Locating a desired longitudinal speed of sound among crystals that contain gallium

Among 10 crystals that contain gallium, one with a longitudinal speed of sound of 7.46 km/s, within 0.06 km/s, was sought by calculating candidates in sequence with GPAW and r2SCAN.

The following table gives the known mean atomic mass for every candidate.

```
candidate	structure	mean atomic mass (u)
Ga3InSb3As	P3m1	96
Al3GaH12	R-3m	10
Ga4SbAs3	P-43m	78
Ga3SbAs2	I-4m2	80
Ga3InAsP3	P3m1	61
GaAs	wurtzite	72
LiGa2Co	Heusler	51
GaAgHg2Te4	I-4	136
AlGaAu	half-Heusler	98
Ga2InSb3	P3m1	103
```

Earlier results for crystals that contain gallium show that those with a higher mean atomic mass mostly have a lower longitudinal speed of sound, and I used this to guide the choice. I began with Ga3InSb3As, which gave 4.12 km/s. This is too low, so I turned to a crystal with a lower mean atomic mass: Al3GaH12, whose mean atomic mass is 10 u. It gave 7.47 km/s. This crystal is the one that was sought, and the search ended after two runs.